**Finding the biaxial strain in the (11-20) plane that gives YZn3As2P (P-6m2) the wanted band gap**

The question here is what biaxial strain in the (11-20) plane brings the band gap of YZn3As2P (P-6m2) to 0.416 eV, to within 0.009 eV. Calculations with LDA in VASP 6.6.1 answer it. For this check, the available settings are 0, +0.75, +1.5 and +2.25 %, so the answer has to come from one of those.

Starting at 0 % gives 0.528 eV.

First run: an extreme setting, and the value is too high. There is nothing further out in that direction, so the search moves the other way. +1.5 % gives 0.414 eV.

This one is inside the tolerance, and the search ends with two runs.